Setting the density of TaBiSe2S2 (P3m1) through the choice of pressure

Using VASP 6.6.1 with PBE+D3(BJ), we change the pressure for TaBiSe2S2 (P3m1) until its density lies within 0.1 g/cm³ of 8.3 g/cm³. You can run the calculation at 0, 1.5, 3 and 4.5 GPa, but at no other setting.

Starting point: 0 GPa, giving 7.6 g/cm³. The current result is too low. Because pressure raises the density, the step goes to 1.5 GPa. It gives 7.9 g/cm³.

A linear estimate based on the last two runs gives about 3.5 GPa. The closest setting available is 3 GPa, with 8.1 g/cm³. From a straight line through the last two points, the target lies at about 4.5 GPa. At 4.5 GPa, the nearest available setting, the run gives 8.3 g/cm³. The result is close enough to 8.3 g/cm³, and the search ends here.